**Maximum zone-centre phonon frequency without LO shift of crystals that contain oxygen and selection of a candidate**

For 12 crystals that contain oxygen, the task is to find one whose maximum zone-centre phonon frequency without LO shift equals 386.96 cm⁻¹ within 20.00 cm⁻¹, by calculating the maximum zone-centre phonon frequency without LO shift of single candidates in UPET with PET-MAD-S 1.6.

Earlier calculations provide the mean nearest-neighbour distance for every candidate, as shown below.

```
candidate  structure  mean nearest-neighbour distance (Å)
CrW2O9          Cmmm                                1.848
Nb2GeSnO8       Cmm2                                1.978
MoSe3O12        P4mm                                1.695
WO3           P4/nmm                                1.815
LiTaO3        P2_1/c                                1.909
TiCrRu2O8       P2/m                                1.910
Cd3HgO4        Pm-3m                                2.371
TeO2        P4_32_12                                1.894
Co2PdPtO4       P2/m                                1.918
MgO         P4_2/mnm                                1.953
NaLaMoO5      P4/nmm                                2.048
CrWO6         P42_12                                1.738
```

For crystals that contain oxygen, earlier results indicate that the maximum zone-centre phonon frequency without LO shift is mostly lower where the mean nearest-neighbour distance is larger. The candidates are chosen on this basis.

Starting with MgO, a value of 616.30 cm⁻¹ was obtained.

As the last result is too high, NaLaMoO5, with a larger mean nearest-neighbour distance (2.048 Å), was calculated next and gave 871.90 cm⁻¹.

Contrary to expectation, NaLaMoO5 gave a result further from the target, so the mean nearest-neighbour distance cannot serve as the sole guide. Further candidates are considered. Since the value was above the target, Cd3HgO4 was tried next, with a larger mean nearest-neighbour distance of 2.371 Å. The result was 385.98 cm⁻¹.

This is within the tolerance of the target, so this crystal is the one sought, and the search was ended after three runs.